At which biaxial strain in the (0001) plane does the density of Al2CoCu2 (R3m) come to 5.90 g/cm³, within 0.01 g/cm³? Calculations with PBE in VASP 6.6.1 are used to answer this. Calculations are available only at the following settings: -1, 0, +1 and +2 %.

A first calculation at +1 % gives 5.98 g/cm³.

Because stretching a crystal usually lowers its density, a value that is too high points the search towards +2 %, where the result is 5.90 g/cm³.

The result agrees with the target of 5.90 g/cm³ within the tolerance, so the search stops here.